## Determination of the strain along [100] under uniaxial stress at which W3MoC4 (Amm2) attains a prescribed density

The strain along [100] under uniaxial stress at which the density of W3MoC4 (Amm2) reaches 14.026 g/cm³, within 0.008 g/cm³, is determined from calculations with MACE-MPA-0 in MACE. The set of settings for which runs are possible is limited to 0, +0.75, +1.5 and +2.25 %.

A first run at 0 % gives 14.076 g/cm³. It is known that stretching a crystal usually lowers its density. With the value so far too high, +0.75 % was therefore calculated next, giving 14.026 g/cm³. This is within the tolerance of the target, 14.026 g/cm³, and the search was ended after two runs.